We look for the share of Se replaced by Te that brings the density of states near the Fermi level of Hf2Sn2Se5S3 (Pm) to 0.143 states/eV per atom, with a tolerance of 0.005 states/eV per atom. The calculations use r2SCAN+D3(BJ) as implemented in GPAW. Runs are only possible at the following settings: 20, 60, 80 and 100 %.

The search begins at 100 %, with a result of 0.253 states/eV per atom. With the first run already at an end of the range and its value too high, there was just one direction left to go. Moving that way to 60 % gave 0.177 states/eV per atom.

We are heading in the right direction but are not there yet. A run at 20 %, further along, gives 0.146 states/eV per atom. Since this lies within the tolerance, no further runs are needed.

The runs discussed so far are gathered below, listed in the sequence in which they were done.

```
share replaced (%)  DOS within 0.4 eV of the Fermi level (states/eV per atom)
100                                                                     0.253
60                                                                      0.177
20                                                                      0.146
```